Aim: find the biaxial strain in its plane at which Tl2O (single layer) has an ionisation energy of 5.006 eV (tolerance 0.004 eV). Method: r2SCAN, run in VASP. Only -3, -1.5, 0, +1.5 and +3 % can be run, and nothing else is available.

Run 1, at +3 %, gives 4.943 eV. A value below the target at the end of the range leaves only one direction open. The run with +1.5 % comes next and gives 4.981 eV. From a linear estimate the target lies at about +0.5 %. The run at 0 %, as near as is available, gives 5.008 eV. This is close enough to 5.006 eV, so the search ends here, after three runs.